For YFe3 (R-3m), find the biaxial strain in the (0001) plane that gives a volume per atom of 15.442 Å³, within 0.040 Å³. Method PET-OMat-S, program UPET 0.3.1. Only -2, -1, 0, +1 and +2 % are available as settings.

The first setting, 0 %, gives 15.051 Å³.

The result so far is too low, and stretching a crystal usually gives it more volume. +2 % is therefore next and gives 15.467 Å³.

The target of 15.442 Å³ is met within tolerance, so the search stops here.